Which pressure gives FeCoNiPt (Pmmm) a lattice parameter a of 3.606 Å, to within 0.002 Å? This is determined by calculations with PBE in GPAW. Only the settings 0, 1.5, 3, 4.5 and 6 GPa are available for runs.

Starting at 0 GPa gives 3.638 Å. Because pressure usually shortens the lattice parameters, a value that is too high calls for a move toward 3 GPa. That run gives 3.622 Å. A straight line through the last two runs reaches the target at about 6.0 GPa. The nearest available setting is 6 GPa, which gives 3.606 Å. The target of 3.606 Å is reached at 6 GPa, with 3.606 Å, after three runs.